We ask at which pressure the lattice parameter a of Zn2SeS (R3m) reaches 3.864 Å, within 0.002 Å, and answer this with calculations using PBEsol in GPAW 26.7.0. We restrict the runs to 0, 1, 2 and 3 GPa, and no intermediate settings are computed.

Starting at 2 GPa, we find 3.849 Å. The value so far is too low. Since pressure usually shortens the lattice parameters, the search moves to 1 GPa, which gives 3.865 Å. The value now falls within the tolerance, which ends the search after two runs.